# The band gap across crystals of space group Pm: finding a match

Here the question is which crystal among 13 crystals of space group Pm reaches a band gap of 1.365 eV, within 0.080 eV. We calculate the band gap candidate by candidate with LDA in GPAW 26.7.0.

We can use the mean atomic mass, which is already known for all candidates, and which the table below lists.

| candidate | mean atomic mass (u) |
|---|---|
| Al3GaAs2P2 | 45 |
| Mg4Te2SeS | 58 |
| Zr4Sb5P3 | 89 |
| Na2Sb2TeSe3 | 82 |
| HfSiC2 | 58 |
| Ti3NiSi4 | 39 |
| MgZnCd4S6 | 61 |
| Zr2TiWSi4 | 66 |
| BaSrTe2O6 | 58 |
| Hf2NiPtSi4 | 90 |
| RbKH4N2 | 20 |
| KNaH4N2 | 12 |
| Ni2PdPtGe4 | 89 |

Earlier results for crystals of space group Pm show that those with a higher mean atomic mass mostly have a smaller band gap, and we use this to guide the choice of candidates.

We start with BaSrTe2O6, whose band gap comes out as 1.914 eV. Because the value is above the target, we look for a higher mean atomic mass and take Zr2TiWSi4 (66 u). Its result is 0.000 eV. From the last two results, a linear estimate gives a mean atomic mass of roughly 60 u. Among the candidates left, MgZnCd4S6 is nearest with 61 u. The result is 1.317 eV. This matches the target of 1.365 eV, so the search stops after three runs.